Finding the strain along [001] under uniaxial stress at which ZrHf3O8 (Amm2) reaches the wanted band gap

This report tracks a search for the strain along [001] under uniaxial stress that brings the band gap of ZrHf3O8 (Amm2) to 4.44 eV within 0.01 eV, using PBEsol in Quantum ESPRESSO. The available settings are limited to -2, -1, 0, +1 and +2 %.

The first result, at 0 %, is 4.41 eV. The value is too low. With one run the direction is unknown, so we try −1 %, which gives 4.31 eV.

The last step went the wrong way, so the next run is at +1 %, on the other side. It gives 4.44 eV. That lies within tolerance of the target of 4.44 eV. The search ends after three runs.